# The pressure at which LaAu (Cmcm) reaches a desired lattice parameter a

We look for the pressure that brings the lattice parameter a of LaAu (Cmcm) to 3.8933 Å, within 0.0020 Å, using PBEsol calculations in VASP 6.6.1. We can compute the crystal only at 0, 0.5, 1 and 2 GPa.

The first run, at 0 GPa, gives 3.9414 Å.

The value so far is too high. Since pressure usually shortens the lattice parameters, the next run moves to 0.5 GPa, which gives 3.9285 Å.

A linear estimate from the last two results points to about 1.86 GPa. We run the closest setting, 2 GPa, and get 3.8920 Å.

That is within the tolerance, so the search stops here.